# MgO (rock salt): choosing the strain along [111] under uniaxial stress to obtain a given band gap

Calculations with VASP, using LC-ωPBE, are employed to determine the strain along [111] under uniaxial stress at which the band gap of MgO (rock salt) equals 12.201 eV to within 0.009 eV. Calculations are, however, available only at 0, +0.5, +1 and +1.5 %, so the answer must be drawn from these settings alone.

The first run, at 0 %, gives 12.318 eV.

At the extreme setting tried first, the value came out too high. This leaves only the settings on one side of it, and of these +0.5 % is the next to be tried, yielding 12.261 eV.

Drawing a straight line through the two most recent results, one expects the target at roughly +1.03 %. At +1 %, the nearest available setting, the value is 12.204 eV.

The result lies within the tolerance, so no further runs are needed.